## A search of crystals of space group P-6m2 by shear modulus

Which of 11 crystals of space group P-6m2 has a shear modulus of 150.5 GPa, within 5.0 GPa? To find out, I calculated the shear modulus for one candidate at a time. I used PET-OMAD-S in UPET 0.3.1.

We begin with known values. The following table gives the formation energy of each candidate from earlier calculations.

```
candidate,formation energy (eV/atom)
HfNb2Mo3N6,-0.93
Sn2SbCl,-0.30
Ti4HgPbC2,-0.68
TiNb2N3,-1.46
TaNb4P5,-1.08
HfAlWC,-0.41
SrCa7,0.01
Sc3Hf,0.00
ZrAlWC,-0.41
Y5GaN6,-1.45
TiAlWC,-0.49
```

Among crystals of space group P-6m2, a higher formation energy mostly goes with a lower shear modulus. This is known from earlier results. It helps us choose the next candidate.

The first crystal to be calculated is ZrAlWC. It gives 99.8 GPa.

The value lies below the target. A crystal with a lower formation energy is therefore next. This is HfNb2Mo3N6, at -0.93 eV/atom. The result is 147.3 GPa.

The target of 150.5 GPa is met within the tolerance. The search over crystals took two runs.